Among 12 crystals of space group Cmmm that contain tin, we look for a Young's modulus of 120 GPa within 7 GPa. Candidates are run one after another with MACE-MPA-0 in MACE.

Below, each candidate is listed with its mean nearest-neighbour distance from earlier calculations.

| candidate | mean nearest-neighbour distance (Å) |
|---|---|
| IrSnO4 | 2.02 |
| Ti2Sn3O10 | 2.00 |
| HfSiGeSnO8 | 1.88 |
| Ba2SrSn3O9 | 2.24 |
| HfSiSn2O8 | 1.93 |
| Ba3ZrSn2O9 | 2.26 |
| Ge2Sn3O10 | 1.96 |
| TiSnO4 | 2.00 |
| Si2GeSnO8 | 1.84 |
| BaZrNi8Sn2 | 2.55 |
| SiGe2SnO8 | 1.87 |
| Fe3CoNi2Sn6 | 2.63 |

Earlier results for crystals of space group Cmmm that contain tin show that those with a larger mean nearest-neighbour distance mostly have a lower Young's modulus. This guides the choice of candidates.

The first candidate is TiSnO4, with a Young's modulus of 241 GPa. With the result too high, we turn to BaZrNi8Sn2, which has a larger mean nearest-neighbour distance (2.55 Å). Result: 123 GPa. That matches the target of 120 GPa, and the search among crystals stops here.